Which biaxial strain in the (001) plane gives Y2Re4SiGeC2 (Amm2) a density of 11.63 g/cm³, within 0.02 g/cm³? Runs with PBEsol in GPAW are carried out until this is settled. Calculations can be carried out only at the following settings: -3.6, -2.4, -1.2 and 0 %.

At -2.4 %, the calculation yields 11.49 g/cm³. The value obtained so far is too low. Since stretching a crystal usually lowers its density, the next run uses -3.6 %, which gives 11.63 g/cm³. This result lies within the tolerance of the target, and the search ends here.